# The thickness of a hydrogen-capped film with (111) faces required for a prescribed minimum direct gap in Si (diamond)

Using VASP 6.6.1 at the PBE level, I search for the thickness of a hydrogen-capped film with (111) faces that brings the minimum direct gap of Si (diamond) to 1.615 eV, with a tolerance of 0.009 eV. Only the settings 9.5, 12.6, 15.8 and 19 Å could be computed, so the answer has to be chosen from among them.

The initial run at 19 Å gives a value of 1.581 eV. I began at an extreme of the setting range and obtained a value below the target. That left settings on one side only, and I continued with 15.8 Å, which yielded 1.615 eV. This is close enough to 1.615 eV to meet the tolerance, and I stopped there.